Of 10 crystals of space group P2_1/m that contain nitrogen, the aim was to identify one with a band gap of 0.946 eV, to within 0.080 eV. The band gap was obtained with PBE in CP2K, candidate by candidate. Before the search, the formation energy of every candidate was available from earlier work, and these values were tabulated as follows.

```
candidate,formation energy (eV/atom)
HfGe2N4,-0.454
YGa2N3,-0.599
Hf2GeN4,-1.100
HfSiGeN4,-0.838
KH2N,-0.359
Sc3InN4,-1.389
Ge2SnN4,0.237
HfTi2N3,-1.771
SiGeSnN4,-0.147
Zr2HfN3,-1.805
```

In selecting candidates, I relied on the trend found earlier for crystals of space group P2_1/m that contain nitrogen: those with a higher formation energy mostly showed a larger band gap.

The calculation for HfTi2N3, the first candidate, gave 0.000 eV.

Since the result was too low, the next candidate was chosen with a higher formation energy. This was HfSiGeN4 (-0.838 eV/atom), which gave 2.155 eV.

The last two results, joined by a straight line, pointed to a formation energy of about -1.361 eV/atom. The nearest remaining candidate, Sc3InN4 with -1.389 eV/atom, gave 0.867 eV.

This crystal met the target within the tolerance, which concluded the search after three runs.